# Pressure and the lattice parameter a of NbB2 (P6/mmm)

We search for the pressure that brings the lattice parameter a of NbB2 (P6/mmm) to 3.1030 Å within 0.0009 Å, using r2SCAN in the unnamed plane-wave code. The setup permits calculations at 0, 2, 4 and 6 GPa and at no other settings.

We start at 4 GPa and obtain 3.0914 Å. The current result is too low, and pressure usually shortens the lattice parameters. The search therefore tries 2 GPa next and obtains 3.0974 Å. From the last two runs, a linear estimate gives about 0.1 GPa. The closest setting is 0 GPa, and it gives 3.1036 Å. That meets the target of 3.1030 Å within the tolerance, and the search stops.